This entry records the search for a crystal, among 10 films with (0001) faces, with an electron affinity of 5.3 eV, within 0.1 eV. The electron affinity is calculated with WC in SIESTA 5.4.2, one candidate at a time. The crystal structures had been relaxed with PBEsol before these calculations were performed. The band gap of each candidate is known from earlier calculations and is listed below.

```
candidate	crystal structure	film	band gap (eV)
Si(0001)	P6_3/mmc	9.5 Å, H-capped	0.791
TiZnO3(0001)	R-3	4.6 Å	2.870
Lu2O3(0001)	P-3m1	17.2 Å	3.678
Ge3N4(0001)	P6_3/m	7.7 Å	0.801
Al2O3(0001)	R-3c	6.5 Å	5.268
La2O3(0001)	P-3m1	12.1 Å	4.001
SiO2(0001)	P3_221	5.5 Å	3.553
Y2O3(0001)	R-3c	7.5 Å	3.310
Cu3AuO2(0001)	R-3m	5.8 Å	0.472
SiGe(0001)	R-3m	6.4 Å, H-capped	1.505
```

In earlier results for films with (0001) faces, those with a larger band gap have, for the most part, a smaller electron affinity. The selection of candidates takes this into account.

Lu2O3(0001) is taken as the starting candidate, and its electron affinity is found to be 2.7 eV.

Too low. The search turns to Ge3N4(0001), whose band gap of 0.801 eV is smaller, and finds 5.0 eV.

This lies below the target. With its smaller band gap of 0.472 eV, Cu3AuO2(0001) is calculated next and gives 5.3 eV.

This crystal therefore meets the target of 5.3 eV within the tolerance and is the one sought.